Crystals of two elements screened for density

Which of 12 crystals of two elements has a density of 8.962 g/cm³, within 0.400 g/cm³? The density is calculated with PBEsol in VASP 6.6.1, one candidate at a time.

The table lists the mean atomic mass of each candidate, which is already known:

| candidate | mean atomic mass (u) |
|---|---|
| Si3Sn5 (P-43m) | 84.7 |
| Co2Pd (P6_3/mmc) | 74.8 |
| PtO (P4_2/mmc) | 105.5 |
| SrIn (CsCl type) | 101.2 |
| LiPt (CsCl type) | 101.0 |
| MoB (Cmcm) | 53.4 |
| Al7Ga (Cmmm) | 32.3 |
| Re3Mo (Pmm2) | 163.6 |
| Zn3Cd (Imm2) | 77.1 |
| NbAs2 (I4/mmm) | 80.9 |
| In5Ag9 (P3m1) | 110.4 |
| PdGe2 (Cmce) | 83.9 |

The choice is guided by earlier results. For crystals of two elements, a higher mean atomic mass mostly means a higher density. LiPt is calculated first and gives 13.636 g/cm³. Above target. We move to a lower mean atomic mass and calculate Co2Pd, at 74.8 u. This gives 10.162 g/cm³. Since the result is too high, the next choice is MoB, with a lower mean atomic mass of 53.4 u. The calculation gives 8.726 g/cm³. Its result lies within the tolerance of the target value, 8.962 g/cm³. This crystal is the one sought.